Target: a maximum zone-centre phonon frequency without LO shift of 416.9 cm⁻¹, with a tolerance of 10.0 cm⁻¹, from a pool of 10 crystals of three elements. We calculate candidates one by one with PBE+D3(BJ) in the unnamed plane-wave code.

Here is the mean atomic mass of every candidate, which we know beforehand.

| candidate | mean atomic mass (u) |
|---|---|
| CrMoS4 (P-6m2) | 46.03 |
| ScNbTe4 (P-6m2) | 108.04 |
| Bi3SbTe6 (R-3m) | 151.43 |
| TaSeS (P-6m2) | 97.33 |
| TiTaSe4 (P-6m2) | 90.78 |
| Mo4Se3S5 (P3m1) | 65.08 |
| TaWS4 (P-3m1) | 82.17 |
| ZrGeTe (P4/nmm) | 97.15 |
| TaWS4 (Cm) | 82.17 |
| WMoO4 (P-6m2) | 57.30 |

In earlier results for crystals of three elements, the maximum zone-centre phonon frequency without LO shift was mostly lower where the mean atomic mass was higher. This tells us which candidate to try next.

1. For Bi3SbTe6, the first candidate, the maximum zone-centre phonon frequency without LO shift is 149.8 cm⁻¹.
2. That is too low, so the next pick has a lower mean atomic mass: TaSeS, at 97.33 u. It gives 386.7 cm⁻¹.
3. A straight line through the last two results puts the target at a mean atomic mass of about 90.43 u. The nearest remaining candidate is TiTaSe4, at 90.78 u, and it gives 312.3 cm⁻¹.
4. The result for TiTaSe4 moved away from the target, against the rule of thumb, so mean atomic mass is not all that counts. We continue. Since that is too low, we choose Mo4Se3S5, with a lower mean atomic mass of 65.08 u, and obtain 459.8 cm⁻¹.
5. Since that is too high, we choose TaWS4 (P-3m1), with a higher mean atomic mass of 82.17 u, and obtain 419.8 cm⁻¹.

So this crystal is the one we were looking for.